We have 10 films that contain lithium and want one with an ionisation energy of 4.869 eV, give or take 0.100 eV. The ionisation energy is obtained from LDA calculations in SIESTA 5.4.2, for one candidate after another. Note for reference: the atomic positions and cells were relaxed with PBEsol before these calculations were run.

The band gap of each candidate is known from earlier calculations and is listed below.

```
candidate          crystal structure    film  band gap (eV)
Li3Al2GaO6(100)                 C2/m   4.3 Å           2.32
Li2ZrF6(10-10)                 P-31m   4.3 Å           6.72
Li4TaAlO6(010)                  Amm2   5.2 Å           3.05
NaLiS2(010)                     C2/m   9.2 Å           1.18
LiGaGe(11-20)                 P6_3mc   4.2 Å           0.21
NaLi5P2(11-20)                  P3m1   8.6 Å           1.00
LiGaS2(100)                   Pmn2_1  17.1 Å           2.03
LiNbO3(11-20)                    R3c   5.1 Å           3.46
CaLiP(10-10)                   P-62m  18.0 Å           1.22
Li4CuAuSb2(11-20)                R3m  11.3 Å           0.24
```

Among films that contain lithium, a larger band gap has mostly gone together with a higher ionisation energy in earlier results, and we use this to choose. The first candidate is Li2ZrF6(10-10), with an ionisation energy of 8.775 eV. The result lies above the target. We therefore move to Li3Al2GaO6(100), with a smaller band gap of 2.32 eV, and obtain 4.882 eV. That matches 4.869 eV within the tolerance, so this crystal is the one sought, found after two runs.